**Search over share of Sb replaced by As for the target lattice parameter c of LiAgSnSb2 (P-4m2)**

We looked for the share of Sb replaced by As at which the lattice parameter c of LiAgSnSb2 (P-4m2) comes to 6.202 Å, allowing a tolerance of 0.010 Å. Each run used PET-OMat-S in UPET 0.3.1. Bear in mind that we can only look at 0, 25, 50, 75 and 100 %, since those are the settings for which runs can be done here.

The search begins at 75 %, which gives 6.087 Å. The value is below the target. With only one point the direction is not yet known, so we tried 25 % next and got 6.195 Å. That meets the target within the tolerance, which ends the search after two runs.